The task was to set the strain along [001] under uniaxial stress so that La2LuAlO6 (C2/m) had a volume per atom of 12.283 Å³, within 0.006 Å³. Calculations with LDA in VASP 6.6.1 answered it. The available settings were -1.6, -0.8, 0, +0.8 and +1.6 %. No others could be used.

A first run at -0.8 % came out at 12.250 Å³.
Stretching a crystal usually gives it more volume. The value so far was too low, so this fixed the side to search. We ran +0.8 % and obtained 12.313 Å³.
A straight line through the last two runs reached the target at about +0.04 %. The nearest available setting was 0 %. It gave 12.281 Å³.
This was within the tolerance. The search stopped.